The aim is to find which of 14 crystals that contain praseodymium has a volume per atom of 41.3 Å³, to within 0.9 Å³. The volume per atom is calculated with PBE in VASP, one candidate at a time.

The mean atomic mass of each candidate is already known and is listed below.

```
candidate  structure  mean atomic mass (u)
PrCuAs2        P-3m1                  88.6
PrYSe3            P1                  93.3
Pr2B        P6_3/mmc                  97.5
PrBe3Si        I-4m2                  39.2
Pr4Hg          Pm-3m                 152.8
PrBe3Si     P6_3/mmc                  39.2
PrScO         P6/mmm                  67.3
Pr4Hg            R3m                 152.8
PrRh3H          P4mm                  90.1
Pr2B          I4/mcm                  97.5
PrYSe3          C2/m                  93.3
PrRh3H          R-3m                  90.1
Pr3B           Fm-3m                 108.4
Pr4Hg          P-3m1                 152.8
```

Previous work on crystals that contain praseodymium shows that a higher mean atomic mass usually goes with a larger volume per atom. Within crystals that contain praseodymium, this serves as a guide when choosing which candidate to calculate.

The first candidate is PrRh3H (P4mm), with a volume per atom of 14.5 Å³. Since the result falls short of the target, Pr4Hg (Pm-3m) is chosen next for its higher mean atomic mass of 152.8 u. Its value is 41.1 Å³. The crystal sought has therefore been found, after two runs.